One candidate at a time, the band gap of 11 crystals of space group C2/m that contain germanium is calculated with r2SCAN in VASP until one comes to 0.70 eV, within 0.10 eV. The crystal structures had been relaxed beforehand with PBE. For all candidates, the mean atomic mass is known beforehand:

| candidate | mean atomic mass (u) |
|---|---|
| SiGe4PbN8 | 45.56 |
| SiGe4SnN8 | 39.24 |
| In2Ge2O7 | 44.26 |
| Pt4SiGe | 146.84 |
| Ge2N2O | 37.85 |
| Ti4Si3Ge | 43.54 |
| MgGeO2 | 32.23 |
| Ag2GePbS4 | 77.98 |
| SiGeSn2O8 | 38.84 |
| Ti8Si5Ge3 | 46.33 |
| Si5Ge | 35.51 |

For crystals of space group C2/m that contain germanium, previous results link a higher mean atomic mass to a smaller band gap in most cases, which informs the next choice. Run 1 is In2Ge2O7. Its band gap is 2.39 eV. Too high. The next choice is Ag2GePbS4, whose mean atomic mass is higher at 77.98 u. It yields 0.00 eV. This is too low, so the next candidate has a lower mean atomic mass: Ti8Si5Ge3, with 46.33 u. It gives 0.00 eV. The result falls short of the target. Next is a crystal with a lower mean atomic mass, SiGe4PbN8 (45.56 u), which gives 0.77 eV. The target value 0.70 eV is met by this crystal, and the search stops.